### Determination of the pressure that yields a prescribed band gap in Na3Sb (P6_3/mmc)

The pressure at which the band gap of Na3Sb (P6_3/mmc) reaches 0.51 eV, within 0.01 eV, is sought here by calculations with PBE+D3(BJ) in PySCF. Prior to these calculations, the structures were relaxed with r2SCAN. The settings considered here are restricted to 0, 0.5, 1 and 1.5 GPa.

The first run, at 1 GPa, yields 0.59 eV.

This value is too high, and a single run does not show in which direction to proceed, so a second run is made at 0.5 GPa. It gives 0.53 eV.

Although the value moved toward the target, it did not reach it, and the search is continued at 0 GPa, which gives 0.47 eV.

The results for 0 GPa and 0.5 GPa lie on either side of 0.51 eV, and no other settings are available between them. Since both miss the tolerance, the search is concluded without success. The closer result, 0.53 eV, belongs to 0.5 GPa, and a linear estimate places the target near 0.33 GPa.